### Finding the biaxial strain in the (10-10) plane at which AlGaAg2O4 (P-6m2) reaches a target strain normal to the plane

Here the biaxial strain in the (10-10) plane is varied until the strain normal to the plane of AlGaAg2O4 (P-6m2) comes to 0.52 %, allowing 0.10 % either way. Each run is a PBE calculation in VASP 6.6.1. The set of settings is fixed at -1.6, -0.8, +0.8 and +1.6 %, and runs outside that set are not possible.

A first run at +0.8 % comes out at -0.47 %.
So far the result is too low, and because a crystal that is stretched in a plane usually gets thinner across it, the search moves to -1.6 %. That run gives 1.01 %.
From a straight line through the two most recent results, the target should be at about -0.81 %. The run at -0.8 %, as close as possible to that, gives 0.49 %.
This result is close enough to 0.52 %, and the search ends after three runs.

Here are all the runs described above, in the order they were made:

```
strain (%),normal strain (%)
0.8,-0.47
-1.6,1.01
-0.8,0.49
```